We calculate the change in volume per atom of 14 point defects in crystals that contain antimony one by one with PET-OMAD-S in UPET until one reaches 0.5 % within 0.1 %. Previous calculations already determine the distance to the site's neighbours for every candidate, which the table summarises.

| candidate | crystal structure | defect | mean distance to neighbours (Å) |
|---|---|---|---|
| Cu4SbAs | P4mm | P-doped, cell of 24 atoms | 2.56 |
| Ga6Sb2As3P | Cm | 8.33% S | 2.69 |
| La2Zn2SbAsO2 | P4mm | Cd-doped, cell of 32 atoms | 2.87 |
| ScNi2Sb | Heusler | Ga-doped, cell of 32 atoms | 2.58 |
| ZnSb | Pbca | 6.25% Ga | 2.75 |
| Ga6SbAs5 | R3 | 20% Si | 2.39 |
| Al2SbAs | R3m | 25% Si | 2.44 |
| K2NbSbO6 | Pmm2 | Ba-doped, cell of 40 atoms | 2.81 |
| Hf4CoIr3Sb4 | P-43m | Bi-doped, cell of 24 atoms | 2.97 |
| CsRbSb2O6 | Fm-3m | 12.5% Sn | 2.11 |
| Ga6Sb2AsP3 | Pm | S-doped, cell of 24 atoms | 2.52 |
| AlGaSbP | R3m | Mg-doped, cell of 28 atoms | 2.62 |
| Ga4SnSb2Te | I-42m | Hg-doped, cell of 32 atoms | 2.76 |
| CaZn2Sb2 | P-3m1 | Sr-doped, cell of 30 atoms | 3.24 |

For point defects in crystals that contain antimony, earlier results link a larger distance to the site's neighbours to a mostly larger change in volume per atom, and the search relies on this link.

The search starts at Ga-doped ScNi2Sb, whose change in volume per atom is -1.2 %.

We continue with Bi-doped Hf4CoIr3Sb4, whose distance to the site's neighbours is larger at 2.97 Å, because the last result is too low. This yields 0.7 %.

A linear estimate from the last two results places the target near a distance to the site's neighbours of 2.93 Å. The nearest remaining candidate is Cd-doped La2Zn2SbAsO2 (2.87 Å), which yields 0.9 %.

With Cd-doped La2Zn2SbAsO2, the search moves away from the target instead of toward it, so the distance to the site's neighbours is not the only factor. To bring the result down, we take a crystal with a smaller distance to the site's neighbours, namely Hg-doped Ga4SnSb2Te at 2.76 Å. Its result is 0.9 %.

Since the result is too high, the next candidate has a smaller distance to the site's neighbours. We choose Ga6Sb2As3P with 8.33% S (2.69 Å) and obtain -0.1 %.

A straight line through the last two results crosses the target at a distance to the site's neighbours near 2.73 Å. We therefore calculate ZnSb with 6.25% Ga, whose distance to the site's neighbours of 2.75 Å is closest, and get 0.5 %.

This crystal is the one the search looks for, so it ends here.